Searching among crystals of four elements for a given band gap

The search looks among 13 crystals of four elements for one with a band gap of 5.3 eV, to within 0.1 eV. Candidates are calculated one after the other with r2SCAN+D3(BJ)-ATM in the unnamed plane-wave code. Before these calculations, the structures were relaxed with a different method, r2SCAN. Already available for all candidates is the mean atomic mass, listed here:

| candidate | structure | mean atomic mass (u) |
|---|---|---|
| Zn4Cd2Te3S3 | Cm | 80 |
| SiGeSn2O8 | C2 | 39 |
| KNa2AsO4 | I-42m | 28 |
| ZrHf2SnO8 | R3m | 58 |
| Sc2AlInO6 | R3 | 33 |
| GaCd2AgSe4 | I-42m | 90 |
| AlInBP3 | Cm | 41 |
| GaCd2AgS4 | I-42m | 66 |
| YScSi2O7 | C2 | 27 |
| Al2Ga2As3P | P-4m2 | 56 |
| MgCd5SeS5 | P31m | 69 |
| Li2YSbSe4 | P2/m | 68 |
| ZrHf2SiO8 | R3m | 50 |

Among crystals of four elements, a higher mean atomic mass has mostly gone with a smaller band gap in earlier results, and the search uses this as a guide.

The search starts with Li2YSbSe4, whose band gap comes out as 1.4 eV. To bring the value up, a crystal with a lower mean atomic mass is chosen: YScSi2O7, at 27 u. It gives 5.3 eV. With this result the target is met, and the search among the crystals is complete.